Tuning the change in volume per atom of BeCdSi2P4 (I-4) by pressure

At which pressure does the change in volume per atom of BeCdSi2P4 (I-4) reach −4.60 %, within 0.50 %? Calculations with PBE in Quantum ESPRESSO answer this. Runs are possible only at 4, 8, 12 and 16 GPa.

First run: at 16 GPa, the value is −13.35 %. The first run at an extreme setting gave a value that was too low. This leaves settings on one side only. We therefore try 12 GPa. The result is −10.78 %.

A straight line through the last two runs reaches the target at about 2.4 GPa. The nearest available setting is 4 GPa. It gives −4.31 %. The tolerance is met, so the search ends. It took three runs in total.